Question: at which biaxial strain in the (001) plane does the volume per atom of InAg5SnSb (Pmm2) reach 19.59 Å³, within 0.03 Å³? Calculations with PET-OMAD-S in UPET 0.3.1 are used to find out. Calculations are limited to -3, -1.5, 0, +1.5 and +3 %.

The first setting tried is −1.5 %, which gives 19.46 Å³. So far the value is too low. Known from physics: stretching a crystal usually gives it more volume. Next run uses 0 % and gives 19.52 Å³.

A straight line through the last two runs reaches the target at about +1.8 %. The nearest available setting is +1.5 %, which gives 19.67 Å³. Neither 0 % nor +1.5 % comes within the tolerance, though 19.59 Å³ lies between their results and no setting lies between them. Nearest: 0 %, with 19.52 Å³. Drawing a straight line between the results gives about +0.7 %.